Wanted is the biaxial strain in the (0001) plane at which the strain normal to the plane of MoN (P6_3mc) comes to 0.7 %, give or take 0.1 %. The answer comes from calculations with PET-OMat-S in UPET. The available settings are limited to -2, -1, +1 and +2 %.

At +1 %, the first calculation gives -0.6 %. So far the value is too low. It is known that a crystal that is stretched in a plane usually gets thinner across it. This points to -2 % as the next setting. The result is 1.4 %. A straight line through the last two runs reaches the target near -1.0 %. The nearest available setting is -1 %, which gives 0.7 %. The result is close enough to the target. No further runs are needed.